Which of 8 crystals of space group Immm has a density of states near the Fermi level of 0.462 states/eV per atom, to within 0.006 states/eV per atom? To answer this, candidates are calculated one after another with revPBE in SIESTA 5.4.2. The geometries were taken from an earlier relaxation with PBE. The candidates are listed below together with their mean atomic mass, which is known beforehand.

```json
[
  {"candidate": "Co2RuSi6", "mean atomic mass (u)": 43.05},
  {"candidate": "Hf3CN2", "mean atomic mass (u)": 95.92},
  {"candidate": "Co2IrSi6", "mean atomic mass (u)": 53.18},
  {"candidate": "Ti3CN2", "mean atomic mass (u)": 30.60},
  {"candidate": "TiTa2C3", "mean atomic mass (u)": 74.30},
  {"candidate": "Zr3CN2", "mean atomic mass (u)": 52.28},
  {"candidate": "Nb3CN2", "mean atomic mass (u)": 53.12},
  {"candidate": "Co2PtSi6", "mean atomic mass (u)": 53.50}
]
```

Since earlier results for crystals of space group Immm show a lower density of states near the Fermi level mostly where the mean atomic mass is higher, the candidates are chosen with this in view.

For TiTa2C3, the first candidate, the density of states near the Fermi level comes out as 0.307 states/eV per atom.

Since the result is too low, the search moves to a lower mean atomic mass. The candidate Co2RuSi6, whose mean atomic mass is 43.05 u, gives 0.464 states/eV per atom.

This crystal therefore meets the target of 0.462 states/eV per atom, and the search concludes after two runs.